### Choosing the biaxial strain in the (001) plane for a desired mean nearest-neighbour distance in Ni4Si3Ge (Pm)

The aim of this search is to find the biaxial strain in the (001) plane at which the mean nearest-neighbour distance of Ni4Si3Ge (Pm) reaches 2.3043 Å, within 0.0010 Å. The question is answered with PBE calculations in VASP. It should be kept in mind that the runs are restricted to the settings -1.6, -0.8, 0, +0.8 and +1.6 %.

As a starting point, a run at +1.6 % yields 2.3145 Å. So far the value is too high. Since stretching a crystal usually moves its atoms apart, the next setting should lie on the side that corrects this, and 0 % was chosen. It gave 2.3038 Å. The value now agrees with the target of 2.3043 Å within the tolerance, and the search is complete after two runs.